Which strain along [100] under uniaxial stress gives Si3Ge2Sn (Imm2) a volume per atom of 21.96 Å³? A deviation of up to 0.02 Å³ is accepted. The volume per atom is calculated with LDA in CP2K. The choice of setting is limited to -2.4, -1.6, -0.8 and 0 %.

We start at 0 % and get 22.28 Å³. The result is too high, and stretching a crystal usually gives it more volume. So -0.8 % is the next setting. It yields 22.17 Å³. Assuming a straight line through the last two runs, the target falls at about -2.33 %. The nearest setting, -2.4 %, gives 21.95 Å³. The target is 21.96 Å³, and this result lies within the tolerance. We stop here.